The goal is a density of 4.646 g/cm³ for YSc2N3 (C2/m), within 0.010 g/cm³. We vary the biaxial strain in the (100) plane and calculate each setting with PBE in Quantum ESPRESSO. Only 0, +1, +2 and +3 % are available as settings for the runs.

At 0 %, the first calculation yields 4.863 g/cm³. The current value is too high. Physics tells us that stretching a crystal usually lowers its density. On that basis we pick +1 % next and get 4.788 g/cm³. A straight line through the last two points meets the target at roughly +2.9 %. At +3 %, the nearest setting, we get 4.646 g/cm³. That is within the tolerance, so no further runs are needed.